**Which of the crystals that contain silicon has the wanted effective hole mass**

Our target is an effective hole mass of 3.73 mₑ, with a tolerance of 0.06 mₑ, somewhere among 8 crystals that contain silicon. We calculate the candidates one by one with PW91 in GPAW 26.7.0. Before these calculations, the structures had been relaxed with PBE. Earlier calculations have already provided the band gap of these candidates. They are listed here.

| candidate | structure | band gap (eV) |
|---|---|---|
| SnSiO4 | C2 | 2.5 |
| Si5SnC6 | P3m1 | 0.8 |
| SiGe5N8 | R-3m | 2.1 |
| Si2SnS6 | C2 | 1.4 |
| Si2GeSn3C6 | Cm | 1.1 |
| Hf2SiSnO8 | Cmm2 | 2.8 |
| Si7SnC8 | P3m1 | 0.9 |
| SnSiO4 | C222_1 | 3.0 |

In earlier results for crystals that contain silicon, the effective hole mass has mostly been larger where the band gap is larger, so the band gap serves as a guide for picking candidates.

We start with Hf2SiSnO8, which gives 2.05 mₑ. Since the value is too low, we pick SnSiO4 (C222_1), whose band gap is larger at 3.0 eV. The calculation gives 3.73 mₑ. This is the crystal the search was looking for.